Tuning the volume per atom of SiO2 (P4_12_12) through the biaxial strain in the (100) plane

I wanted to find the biaxial strain in the (100) plane at which SiO2 (P4_12_12) has a volume per atom of 15.55 Å³ (tolerance 0.03 Å³), so I ran LAMMPS 22 Jul 2025 with Tersoff at several settings. Any run I do has to be at one of -1, 0, +1 and +2 %, as no other settings are possible.

I started at 0 % and got 15.31 Å³.

The value so far was too low. Since stretching a crystal usually gives it more volume, I knew which side to go to, and the next run at +1 % gave 15.53 Å³. Close enough to the target, so I stopped here.